Among 10 crystals of space group C2/m, we are looking for one with an effective hole mass of 2.01 mₑ, within 0.03 mₑ. We compute the effective hole mass for one crystal after another, using r2SCAN+rVV10 in the unnamed plane-wave code. We start from what earlier calculations tell us about the band gap of each candidate:

| candidate | band gap (eV) |
|---|---|
| Sc6GaN7 | 0.638 |
| HfPtS4 | 0.766 |
| Sc4BN5 | 0.509 |
| Y6AlN7 | 0.727 |
| InS | 1.409 |
| PbSbS2Br | 1.404 |
| MgCdH4O4 | 3.073 |
| PtSnS4 | 1.016 |
| Sr2SiN2Cl2 | 3.135 |
| Ga3SeS2 | 1.781 |

Earlier results for crystals of space group C2/m show that those with a larger band gap mostly have a larger effective hole mass, and we use this to guide the choice.

Starting with MgCdH4O4, the effective hole mass is 1.20 mₑ.

With the value below the target, Sr2SiN2Cl2 is tried next for its larger band gap of 3.135 eV. The result is 1.99 mₑ.

That settles it: this is the crystal we were looking for, found after two runs.